## Picking one of the crystals of three elements by its minimum direct gap

Which of 9 crystals of three elements has a minimum direct gap of 1.7 eV, within 0.1 eV? We calculate the minimum direct gap with PBEsol in ABINIT, one candidate at a time.

Earlier calculations give us a starting point: the volume per atom of each candidate, shown in the table below.

```
candidate	structure	volume per atom (Å³)
Al3GaSb4	P3m1	29.028
Al2AsP	P-4m2	21.672
Al2InN3	P3m1	12.099
MgGeO3	R-3	9.832
In2CdTe4	I-4	34.441
Na3AuO	Pm-3m	18.776
SiGe3O8	R-3	8.332
Mg2TeSe	P3m1	29.622
BeSnP2	I-42d	19.553
```

Among crystals of three elements, a larger volume per atom usually goes with a smaller minimum direct gap, according to earlier results. This helps us decide which candidate to try next. Starting with Al3GaSb4, we find a minimum direct gap of 0.4 eV. The result is below the target. We therefore move to a smaller volume per atom and try Na3AuO (18.776 Å³), which gives 1.0 eV. Too low. The next candidate should have a smaller volume per atom, so we pick Al2InN3, with 12.099 Å³, and get 1.1 eV. The value lies below the target, so we turn to SiGe3O8, whose volume per atom of 8.332 Å³ is smaller. It comes out at 1.7 eV. This is the crystal that meets the target, found after four runs.